# Tuning the density of states near the Fermi level of Ti3Co3SiGe2 (P-6) through the share of Ti replaced by Hf

We determine, through calculations with PBEsol in VASP, the share of Ti replaced by Hf at which the density of states near the Fermi level of Ti3Co3SiGe2 (P-6) equals 0.69 states/eV per atom within 0.01 states/eV per atom. Only the settings 0, 33.3, 66.7 and 100 % were available for the calculations, and any answer must be drawn from them.

Starting at 100 %, the calculation returns 0.64 states/eV per atom. With the first run at a limit of the range and its value too low, the search could move in one direction only. It turned next to 33.3 %, and the result was 0.73 states/eV per atom.

Following a linear estimate of about 63 % from the last two runs, we take the closest available setting, 66.7 %, which gives 0.69 states/eV per atom. That is close enough to the target of 0.69 states/eV per atom, and the search is complete after three runs.